Screening crystals that contain carbon for a given Young's modulus

Target: a Young's modulus of 203.4 GPa, within 9.0 GPa. Candidates: 12 crystals that contain carbon. Each is calculated in turn with PET-OMat-S in UPET.

Known volume per atom, taken from earlier calculations, per candidate:

| candidate | structure | volume per atom (Å³) |
|---|---|---|
| Ta4W2CN5 | Pm | 11.400 |
| HfW4C5 | R-3m | 10.885 |
| Zr4Al2CN | P-31m | 16.996 |
| Zr3CN2 | Immm | 12.447 |
| ZrHf2CN2 | I4/mmm | 12.133 |
| ZrNbC | P2/m | 15.738 |
| Si6Ge7Pb2C | P3m1 | 22.721 |
| Si4PbC5 | P3m1 | 11.931 |
| Ta3Si3C5 | Cm | 10.819 |
| YMn2GeC | Cmcm | 14.298 |
| ZrNb5CN5 | P3m1 | 11.198 |
| Si7C | P-4m2 | 17.566 |

For crystals that contain carbon, earlier results indicate that the Young's modulus is mostly lower where the volume per atom is larger. The search uses this to decide which candidate to try.

Run 1 is ZrNbC. Its Young's modulus comes out as 214.4 GPa.

Too high, so the search moves to a larger volume per atom. Zr4Al2CN has 16.996 Å³ and gives 206.8 GPa.

This is the crystal searched for. The search ends.